Target: a minimum direct gap of 9.39 eV for BN (wurtzite), with a tolerance of 0.02 eV. We vary the biaxial strain in the (0001) plane and calculate each case with GFN1-xTB in tblite 0.8.0. Any run has to use one of -2.25, -1.5, -0.75 and 0 %. Settings in between are not available.

We start at 0 % and get 9.66 eV.

The first run used an end of the available range and gave a value above the target. Only settings on one side remain, so -1.5 % is run next. It gives 9.38 eV. That is inside the tolerance. No further runs are needed.